The bulk modulus of 9 crystals of space group I2_12_12_1 that contain phosphorus is calculated one candidate at a time, with PET-OMat-S in UPET, until one reaches 54.4 GPa within 1.0 GPa. Earlier calculations give the volume per atom for each candidate, as follows.

| candidate | volume per atom (Å³) |
|---|---|
| AlGa3Sb2P2 | 25.2 |
| GaBSbP | 19.3 |
| AlGaAsP | 22.2 |
| MgSnSbP | 30.2 |
| MgSnAsP | 27.0 |
| MgSnBiP | 31.2 |
| MgPbAsP | 28.6 |
| ZnGeSbP | 24.8 |
| InCuPI | 27.8 |

Within crystals of space group I2_12_12_1 that contain phosphorus, earlier results show volume per atom and bulk modulus mostly moving in opposite directions, a larger volume per atom with a lower bulk modulus. This guides the search.

For MgSnBiP, the first candidate, the bulk modulus is 37.6 GPa.

The result lies below the target, so InCuPI is tried next, as its volume per atom is smaller (27.8 Å³). It gives 37.1 GPa.

Contrary to the rule of thumb, the result for InCuPI moved away from the target, which shows that volume per atom is not all that counts. The next candidate, ZnGeSbP, was chosen for its smaller volume per atom of 24.8 Å³, because the previous value was too low. It gave 54.8 GPa.

This meets the target within the tolerance, so the search ends here with this crystal.